Control of formation energy in Nb3SnS8 (single layer) by share of S replaced by Se

In this example, runs with PET-OMat-S in UPET 0.3.1 are made at different settings of share of S replaced by Se until the formation energy of Nb3SnS8 (single layer) lies within 0.007 eV/atom of -0.753 eV/atom. Calculations are available only at the following settings: 0, 25, 62.5, 75 and 100 %.

At 100 %, the starting point, the result is -0.636 eV/atom. An extreme setting was used first, and the value it produced is above the target. Because no setting lies further out, the search proceeds inward to 62.5 %, which gives -0.684 eV/atom. The last two results, joined by a straight line, meet the target at about 9 %. At 0 %, the available setting closest to this, the result is -0.779 eV/atom. A linear estimate gives about 17 %. The next run uses the nearest available setting, 25 %, and yields -0.748 eV/atom. Since this value is within the tolerance, no further run is needed. In total, the search took four runs.